Which of these 10 crystals that contain tungsten reaches a transverse speed of sound of 2.3 km/s, to within 0.1 km/s? To find out, we run PET-OMAD-S calculations in UPET, one crystal after another.

Each candidate's volume per atom is known from previous calculations and is listed below.

| candidate | structure | volume per atom (Å³) |
|---|---|---|
| Sr2WMoO8 | I-4 | 14.4 |
| NbWMo2 | Cmmm | 15.9 |
| IrWO4 | Cmmm | 11.0 |
| PtW | Pmma | 15.1 |
| ZrAlWC | P-6m2 | 14.7 |
| W2MoSn6 | C222 | 19.1 |
| Ti2WCN2 | Imm2 | 9.7 |
| WAs | I4_1md | 16.0 |
| NbWMo5 | Fmm2 | 15.7 |
| CrW2O9 | Cmmm | 14.3 |

The search draws on a trend seen in earlier results for crystals that contain tungsten: a larger volume per atom mostly comes with a lower transverse speed of sound.

The first candidate is NbWMo2, and its transverse speed of sound comes out at 2.7 km/s. The result is above the target. Next is WAs, whose volume per atom is larger at 16.0 Å³, and it comes out at 2.3 km/s. The result lies within the tolerance, which makes this crystal the answer.